**Matching a wanted band gap among crystals of two elements**

The question is which of 13 crystals of two elements has a band gap of 4.87 eV, within 0.40 eV. The band gap is calculated with mBJ in VASP 6.6.1, for one candidate at a time. The crystal structures had been relaxed with PBE before these calculations. The table lists each candidate with its mean atomic mass, which is already known.

```
candidate	mean atomic mass (u)
ZrO2 (Pca2_1)	41.1
GaP (wurtzite)	50.3
BeO (wurtzite)	12.5
SnO2 (I4_1/amd)	50.2
AlN (P6_3/mmc)	20.5
YF3 (Pnma)	36.5
SrS (rock salt)	59.8
Bi2O3 (R-3c)	93.2
SnS2 (Fd-3m)	60.9
Ta2O5 (Pmm2)	63.1
Cs2Se (P2_1/c)	114.9
InSb (wurtzite)	118.3
GeS (rock salt)	52.3
```

Earlier work on crystals of two elements gives a rule. A higher mean atomic mass mostly means a smaller band gap. The search follows this rule.

The first calculation is for InSb. Its band gap is 0.17 eV. Since this is too low, Ta2O5 is chosen next. Its mean atomic mass, 63.1 u, is lower. It gives 3.36 eV. A linear estimate from the last two results places the target near a mean atomic mass of 37.0 u. The closest remaining candidate is YF3 (36.5 u). It gives 9.03 eV. By a linear estimate, the target needs a mean atomic mass of about 56.0 u. Among the remaining crystals, GeS is closest (52.3 u). It gives 0.28 eV. A straight line through the last two results puts the target at a mean atomic mass of about 44.0 u. Of the candidates left, ZrO2 comes nearest, at 41.1 u. It gives 4.76 eV. ZrO2 gives 4.76 eV, which meets the target.